## Surface energy of films with (0001) faces: locating a target value

Task: find, among 15 films with (0001) faces, a crystal whose surface energy is 1.099 J/m² (tolerance 0.100 J/m²). Method: PET-OMAD-S, program: UPET, one candidate per run.

The following table lists the mean nearest-neighbour distance of each candidate, known from earlier calculations.

| candidate | crystal structure | film | mean nearest-neighbour distance (Å) |
|---|---|---|---|
| BaPb3(0001) | R-3m | 22.9 Å | 3.339 |
| MoSi2(0001) | P6_222 | 4.4 Å | 2.494 |
| Ru(0001) | hcp | 8.5 Å | 2.551 |
| Rb3Sb(0001) | P6_3/mmc | 22.3 Å | 3.665 |
| Ti3In(0001) | P6_3/mmc | 7.1 Å | 2.835 |
| In2Se3(0001) | R-3c | 12.6 Å | 2.698 |
| TlMo3Te3(0001) | P6_3/m | 9.1 Å | 2.779 |
| Ru3W(0001) | P6_3/mmc | 6.5 Å | 2.602 |
| LiAg2(0001) | P-3m1 | 6.8 Å | 2.690 |
| Ti(0001) | hcp | 11.5 Å | 2.774 |
| Li3Ga2(0001) | R-3m | 13.8 Å | 2.596 |
| GaRu3(0001) | P6_3/mmc | 6.5 Å | 2.602 |
| Ag(0001) | P6_3/mmc | 7.0 Å | 2.851 |
| Nb3Te4(0001) | P6_3/m | 3.7 Å | 2.713 |
| VSi2(0001) | P6_222 | 6.3 Å | 2.464 |

The choice is guided by earlier results for films with (0001) faces: in these, a larger mean nearest-neighbour distance mostly comes with a lower surface energy.

The search begins with Ru3W(0001), which gives 2.838 J/m². Too high, so a larger mean nearest-neighbour distance is chosen: BaPb3(0001), at 3.339 Å. Result: 0.310 J/m². Too low. Next is a crystal with a smaller mean nearest-neighbour distance, namely Ag(0001) (2.851 Å), which gives 0.992 J/m². Linear estimate: mean nearest-neighbour distance about 2.774 Å. Nearest remaining candidate: Ti(0001), 2.774 Å. Result: 1.920 J/m². Since the value exceeds the target, we move to a larger mean nearest-neighbour distance and take Ti3In(0001), whose mean nearest-neighbour distance is 2.835 Å. The result is 1.752 J/m². After five runs, the search stops here. The rule and the results so far place the mean nearest-neighbour distance of the wanted crystal between 2.835 Å and 2.851 Å. No untried candidate has a mean nearest-neighbour distance in that range. The closest value came from Ag(0001), with 0.992 J/m².